Sought is a crystal among 13 phosphorus-doped crystals that contain arsenic whose change in volume per atom lies within 0.06 % of -1.01 %. Calculations use PBE in VASP, one candidate after another.

From earlier calculations, the candidates have the distances to the site's neighbours shown in the table.

```
candidate    crystal structure                     defect  mean distance to neighbours (Å)
Al3SbAs2                  P3m1  P-doped, cell of 24 atoms                           2.4475
Al5InAs6                 P-3m1  P-doped, cell of 36 atoms                           2.5858
MgAs2H4O8                  P-1  P-doped, cell of 30 atoms                           1.5532
Ga3In3SbAs5                 Cm  P-doped, cell of 36 atoms                           2.5077
CaMgAsBr                  Pmm2  P-doped, cell of 32 atoms                           2.5999
Li2NbAsO6                   R3  P-doped, cell of 40 atoms                           1.7471
Mg2CuAgAs2               P-4m2  P-doped, cell of 24 atoms                           2.7243
Ga3AlAs4                  Amm2  P-doped, cell of 32 atoms                           2.4144
Cu3AsS4                 Pmn2_1  P-doped, cell of 32 atoms                           2.1183
TiAs                  P6_3/mmc  P-doped, cell of 32 atoms                           2.5630
ZrAs2                     Pnma  P-doped, cell of 24 atoms                           2.8493
TaAs                    I4_1md  P-doped, cell of 36 atoms                           2.5731
Tl3AsSe3                   R3m  P-doped, cell of 28 atoms                           2.3053
```

To choose the next candidate, use the trend seen earlier for phosphorus-doped crystals that contain arsenic: those with a larger distance to the site's neighbours mostly have a larger change in volume per atom.

First comes P-doped TiAs. Its change in volume per atom is -0.64 %. Too high. Next is P-doped Tl3AsSe3, chosen for its smaller distance to the site's neighbours of 2.3053 Å, and it gives -2.13 %. The straight line through the last two points meets the target at a distance to the site's neighbours near 2.4990 Å. The candidate closest to this is P-doped Ga3In3SbAs5 (2.5077 Å): -0.69 %. By a linear estimate from the last two results, the target lies at a distance to the site's neighbours near 2.4627 Å. Closest among the rest is P-doped Al3SbAs2, at 2.4475 Å, which gives -1.01 %. Match found. The search is complete after four runs.